This search finds the biaxial strain in the (010) plane that brings the mean nearest-neighbour distance of Al4Ga3As5P2 (Cm) to 2.422 Å, with a tolerance of 0.002 Å. All runs were done with PET-OMat-S in UPET. Keep in mind that the calculations are available at -3, -2, -1 and 0 % and at no other settings.

A first calculation at -2 % returns 2.408 Å. The current value is too low, and stretching a crystal usually moves its atoms apart. This points to 0 % as the next setting. The run gives 2.436 Å. The last two runs suggest, by a straight line, a setting of about -1.0 %. At -1 %, the closest available, the result is 2.422 Å. This falls inside the tolerance, so no further runs are needed. In total the search took three runs.